Finding the thickness of a film with (110) faces that gives AlAs (zinc blende) a target mean nearest-neighbour distance

Here I determine, with PBEsol calculations in GPAW 26.7.0, the thickness of a film with (110) faces at which AlAs (zinc blende) has a mean nearest-neighbour distance of 2.4381 Å within 0.0020 Å. Only the settings 4, 8, 12 and 16.1 Å can be calculated here.

At 4 Å, the first result is 2.4003 Å. The first run uses the setting at one end of the range and gives a value that is too low. Only settings on one side remain, so 12 Å comes next. It gives 2.4452 Å. The results at 4 Å and 12 Å bracket the target. At 8 Å, between the two, I get 2.4395 Å. It meets the target of 2.4381 Å within the tolerance, so I made no further runs.